On the shear strain between [1-100] and [11-20] required for a given mean nearest-neighbour distance of Ta3W2C5 (R-3m)

This section seeks the shear strain between [1-100] and [11-20] that brings the mean nearest-neighbour distance of Ta3W2C5 (R-3m) to 2.2007 Å within 0.0020 Å, using a series of PET-OMat-S calculations in UPET. The set of settings at which calculations were possible is limited to 0, +1.8, +3.6 and +5.4 %.

At 0 %, the initial run yields 2.2047 Å. A value that is too high at an extreme setting leaves only one direction open. Accordingly, +3.6 % was examined next, and it gave 2.1847 Å.

The target falls between the values found at 0 % and +3.6 %. An intermediate setting, +1.8 %, is chosen next and gives 2.1947 Å. No available setting meets the target. The target of 2.2007 Å lies between the results for the neighbouring settings 0 % and +1.8 %, yet neither result falls within the tolerance. The closer of the two is 0 %, with 2.2047 Å. Linear interpolation between them reaches the target at approximately +0.7 %.

For reference, the table below lists every run discussed so far, arranged in the order of execution.

| strain (%) | mean nearest-neighbour distance (Å) |
|---|---|
| 0 | 2.2047 |
| 3.6 | 2.1847 |
| 1.8 | 2.1947 |